The aim here is to find the biaxial strain in the (100) plane that gives Ga2PN (Pm) a mean nearest-neighbour distance of 2.084 Å, within 0.002 Å. All runs use PBEsol, in VASP 6.6.1. Values can be obtained at -2, -1, 0, +1 and +2 %, but not in between.

The search starts at 0 %. This gives 2.076 Å. The next run uses +2 % and gives 2.093 Å. This choice follows from the last result, which was too low, and from the fact that stretching a crystal usually moves its atoms apart. A linear estimate from the last two runs puts the target near +0.9 %. The closest available setting is +1 %, which gives 2.084 Å. The result is close enough to the target. The search took three runs.